For In (I4/mmm), the question was at which pressure its mean nearest-neighbour distance would equal 3.3184 Å, within 0.0040 Å. It was answered with r2SCAN calculations run in VASP. The calculations could be set up only at the following settings: 0, 1, 2 and 4 GPa.

The first run, at 1 GPa, gave 3.2956 Å. At this point the result was too low. It is known that pressure usually brings the atoms closer together, so the search moved to 0 GPa. This gave 3.3159 Å. Since this lay within the tolerance, the search was complete.